At which biaxial strain in its plane does the minimum direct gap of GaSe (single layer) reach 2.036 eV, within 0.030 eV? Calculations with r2SCAN in VASP answer this. Calculations can be run at 0, +0.75, +1.5 and +2.25 % and at no other settings.

Starting at 0 %, the result is 2.552 eV.

The first run used an end of the available range and gave a value above the target. Only settings on one side remain, so +1.5 % is run next. It gives 2.192 eV.

Drawing a straight line through the last two runs puts the target at about +2.15 %. The run at +2.25 %, nearest to it, gives 2.025 eV.

This is within the tolerance, so the search ends.